I want to find the biaxial strain in the (100) plane at which the in-plane stress of Zr2Hf3N5 (Immm) reaches 4.818 GPa, within 1.000 GPa, using PBE calculations in VASP. I can only run the calculations at -2, -1, +1 and +2 %.

Run 1 at -2 %: -11.124 GPa.

The current value is too low, and more stretching needs more tensile stress. That points me to +1 %, which came out at 4.855 GPa.

This is within tolerance, so the search ends after two runs.